Screening crystals of space group I-4m2 that contain selenium for a chosen formation energy

The task is to find, among 12 crystals of space group I-4m2 that contain selenium, a crystal with a formation energy of -0.22 eV/atom, give or take 0.02 eV/atom. We compute the candidates one by one with PBEsol in Quantum ESPRESSO 7.5. Known values of the mean atomic mass for the candidates:

| candidate | mean atomic mass (u) |
|---|---|
| MgZn4Te3Se2 | 82.66 |
| Zn7Se2S5 | 55.42 |
| Hg5TeSe4 | 144.64 |
| Hg7Se2S5 | 123.03 |
| ZnHg2SeS2 | 101.61 |
| Zn2CdSeS2 | 64.38 |
| Hg5Te3Se2 | 154.37 |
| Hg3Pb2Se5 | 141.10 |
| Sn5TeSe4 | 103.70 |
| Y2AsPSe8 | 76.29 |
| Cd7Se2S5 | 78.94 |
| Zn2BeSeS2 | 47.14 |

Earlier results for crystals of space group I-4m2 that contain selenium show that a higher mean atomic mass mostly goes with a higher formation energy. This guides the choice.

The first candidate is Zn2CdSeS2. Its formation energy comes out as -0.69 eV/atom.

Since the result is too low, the next candidate has a higher mean atomic mass: Hg7Se2S5, at 123.03 u, giving -0.18 eV/atom.

Above target. ZnHg2SeS2 has a lower mean atomic mass, 101.61 u, and gives -0.37 eV/atom.

The value is below the target. We move to a higher mean atomic mass and try Sn5TeSe4 (103.70 u), which gives -0.21 eV/atom.

That matches -0.22 eV/atom. The search ends after four runs.